This report tracks a search for the biaxial strain in the (0001) plane that brings the minimum direct gap of BPO4 (P3_121) to 7.521 eV within 0.010 eV, using BLYP+D3 in SIESTA. Structures come from an earlier relaxation with PBEsol. The available settings are limited to 0, +1, +2 and +3 %.

At +3 %, the first run gives 7.287 eV. Since the first run, at an extreme setting, came out too low, settings on only one side are left. Next: +1 %, giving 7.447 eV. A linear estimate from the last two runs puts the target near +0.1 %. We run at 0 %, the closest available setting, and get 7.525 eV. This is within tolerance of the target, so the search ends.